The question here is which pressure brings the lattice parameter c of Ti4CdP4S (I4/mmm) to 4.885 Å within 0.007 Å. It is answered with PBEsol calculations in GPAW. At settings other than 0, 4, 8 and 16 GPa, no runs could be done.

We start at 0 GPa, which gives 4.958 Å. Up to this point the value was too high. It is known that pressure usually shortens the lattice parameters, so the search moved to 8 GPa and obtained 4.884 Å. The run at 8 GPa gives 4.884 Å, which meets the target of 4.885 Å. In total, two runs were needed.